Calculations with PBE, performed in VASP 6.6.1, were used to establish at which pressure the mean nearest-neighbour distance of Ba2ZrTiO6 (Pmm2) came to 2.1424 Å within a tolerance of 0.0020 Å. Runs were possible only at the following settings: 0, 3, 6, 9 and 12 GPa.

A first calculation was carried out at 0 GPa and gave 2.1578 Å. The current value was too high, and because pressure usually brings the atoms closer together, the search turned to the side this implied. At 3 GPa the result was 2.1493 Å. Drawing a straight line through the two most recent results gave an estimate of about 5.4 GPa. At 6 GPa, the nearest setting available, the value was 2.1413 Å. This value satisfied the tolerance set for the target, and the search finished after three runs in total.